# GaRu (CsCl type): reaching a target minimum optical phonon frequency by varying the biaxial strain in the (001) plane

The minimum optical phonon frequency of GaRu (CsCl type) depends on the biaxial strain in the (001) plane. Which biaxial strain in the (001) plane gives 211.35 cm⁻¹, within 0.80 cm⁻¹? PBEsol calculations in VASP 6.6.1 are used to find out. Runs are available only at -1.5, -0.75, +0.75 and +1.5 %.

Run 1 at +0.75 % gives 217.17 cm⁻¹.
The result is too high. One point does not give a direction. So the next run is at +1.5 %, giving 211.40 cm⁻¹.
That is close enough to 211.35 cm⁻¹. Search done after two runs.